Finding the biaxial strain in the (0001) plane that gives HfSn3Se8 (P-3m1) a chosen density

At which biaxial strain in the (0001) plane does the density of HfSn3Se8 (P-3m1) reach 6.524 g/cm³, to within 0.010 g/cm³? Calculations with PBE+D3(BJ) in VASP 6.6.1 answer this. Runs are possible only at -3.6, -2.4, -1.2 and 0 %.

The first run, at 0 %, gives 6.356 g/cm³. The value so far is too low. Since stretching a crystal usually lowers its density, the next setting is −1.2 %, on the side this points to. It gives 6.435 g/cm³. A straight line through the last two runs reaches the target at about −2.6 %. The nearest available setting, −2.4 %, gives 6.527 g/cm³. This is close enough, and the search ends.